For Ge4Te3S (single layer), the aim is an electron affinity of 3.56 eV, within 0.01 eV, by adjusting the biaxial strain in its plane. Each run is calculated with PBE in VASP. Runs could be performed at 0, +0.8, +1.6 and +2.4 % and at no other settings.

Starting at 0 %, the result is 3.44 eV. The first run, at the extreme end of the available settings, gives a value below the target, so only the settings on one side remain. The next is +0.8 %, which gives 3.47 eV. The target lies further on, and the run at +2.4 % yields 3.56 eV. With this value inside the tolerance, no further runs are needed.